### Selection of crystals that contain selenium by minimum direct gap

The question was which of 10 crystals that contain selenium had a minimum direct gap of 1.30 eV, within 0.04 eV. The minimum direct gap was calculated for one candidate at a time with r2SCAN+rVV10 in VASP. The crystal structures had been relaxed with r2SCAN+D3(BJ) before these calculations.

The mean atomic mass was already known for each candidate and is listed below.

```
candidate    structure  mean atomic mass (u)
ZrSe2           P2_1/c                 83.06
PtSeS            P-3m1                102.04
WMo3Se2S6           Pm                 68.50
In4Bi2Te8Se         Cm                131.80
BiSbTeSe2          R3m                123.26
Ga5InSe6            Cm                 78.11
WMoTe2Se2         P3m1                115.49
As4TeSeS4         Imm2                 63.45
GaInSe2          P-3m1                 85.62
W2SeS3              Cm                 90.47
```

The search was guided by a trend seen earlier for crystals that contain selenium: where the mean atomic mass was higher, the minimum direct gap was mostly smaller.

The search began with WMo3Se2S6, which gave 1.54 eV. Too high. The search moved to a higher mean atomic mass and chose GaInSe2, at 85.62 u, which gave 0.91 eV. Drawing a straight line through the previous two results pointed to a mean atomic mass of about 75.02 u. Among those left, Ga5InSe6 (78.11 u) was closest. Its result was 1.23 eV. The search stopped at this point. Its guiding rule, applied to the results obtained so far, pointed to a mean atomic mass between 68.50 u and 78.11 u. No untried candidate had a mean atomic mass in that interval. The nearest value found was 1.23 eV, for Ga5InSe6.